Out of 15 sheets that contain gallium, one with an ionisation energy of 5.578 eV is sought, within 0.040 eV. Each candidate is calculated in turn with PBE+D3(BJ) in GPAW 26.7.0.

The band gap of each candidate is known from earlier calculations:

```
candidate                             form  band gap (eV)
Ga3InSe2S2                    single layer          1.992
GaSe         turned 180°, Se over a hollow          1.467
AlGaIn2Se6                    single layer          1.166
Ga5InTe6                      single layer          1.377
GaTe                  parallel, Te over Te          1.125
Ga5InSe6                      single layer          1.913
Ga2Te2ICl                         2 layers          1.626
Ga3SeS2                           3 layers          1.544
GaS                  turned 180°, S over S          2.240
GaInSeS            turned 180°, Se over Ga          1.205
Ta2GaBiSe8                    single layer          0.416
Ga4TeSe2S                         2 layers          1.367
Ga2In4TeSe5                       2 layers          0.937
Ga3Se2S                       single layer          2.166
Ga2In2TeS3                    single layer          1.156
```

For sheets that contain gallium, earlier results show that the ionisation energy is mostly higher where the band gap is larger. This helps in choosing which candidate to try.

The first calculation, for Ga3Se2S, gives 5.968 eV. That is too high, so the next candidate has a smaller band gap: Ga3SeS2, with 1.544 eV. It gives 5.593 eV. That matches the target of 5.578 eV, so this is the crystal sought. The search stops here.